For 8 crystals that contain arsenic, the aim is to find one with a mean nearest-neighbour distance of 2.4960 Å (tolerance 0.0100 Å). The mean nearest-neighbour distance was obtained one candidate at a time, using PET-OMAD-S in UPET.

The mean atomic mass is already known for every candidate and is listed below.

```
candidate          mean atomic mass (u)
Al4SbAs2P (R3m)                   51.31
Al3Ga3Sb4As2 (Cm)                 77.25
NbAsP (C2/m)                      66.27
Ga7AsN6 (R3m)                     46.22
Na2AuAs (Cmcm)                    79.47
SrHg2As2 (P-3m1)                 127.73
In4CdAs4S (R3m)                   90.34
Ga2InAs3 (I-4m2)                  79.84
```

Previous results on crystals that contain arsenic were used as a guide. For these, a higher mean atomic mass has mostly been accompanied by a larger mean nearest-neighbour distance.

For Al3Ga3Sb4As2, taken as the first candidate, 2.5467 Å is obtained.

This is too high, so a crystal with a lower mean atomic mass is taken next: NbAsP, with a mean atomic mass of 66.27 u. It gives 2.4899 Å.

The search therefore stops here, since this is the crystal that was sought.